A crystal with a chosen longitudinal speed of sound among crystals that contain palladium

This search covers 15 crystals that contain palladium. The target longitudinal speed of sound is 3.972 km/s, within 0.040 km/s. Candidates are calculated one after the other with EAM in LAMMPS.

The volume per atom of every candidate is known from earlier calculations:

| candidate | volume per atom (Å³) |
|---|---|
| Fe2Ni2PdPt3 (Cmmm) | 12.8 |
| FeNiPdPt (P2/m) | 12.8 |
| NiPd (Imma) | 13.2 |
| Fe6PdPt (P4/mmm) | 12.3 |
| Ni12Pd2Pt (C2/m) | 11.8 |
| Ag2AuPd (Pmm2) | 16.3 |
| FeNi4Pd (P-3m1) | 11.8 |
| CoNiPdPt (P4mm) | 12.9 |
| Co3Pd3Pt2 (P4mm) | 13.3 |
| Fe2NiPd5 (I4/mmm) | 13.7 |
| Pd5Pt3Mo4 (C2) | 15.5 |
| FeNi6Pd (P4/mmm) | 11.5 |
| Ni12PdPt2 (C2/m) | 11.7 |
| Fe2PdPt (C2/m) | 12.9 |
| Co3Ni3Pd4 (Cm) | 12.8 |

Earlier results for crystals that contain palladium show a trend. Those with a larger volume per atom mostly have a lower longitudinal speed of sound. This guides the choice of candidates. Start with NiPd. The run gives 4.610 km/s. This is too high. The next choice is Pd5Pt3Mo4, whose volume per atom is larger, at 15.5 Å³. It gives 3.968 km/s. The result is within the tolerance. This crystal is the answer. The search took two runs.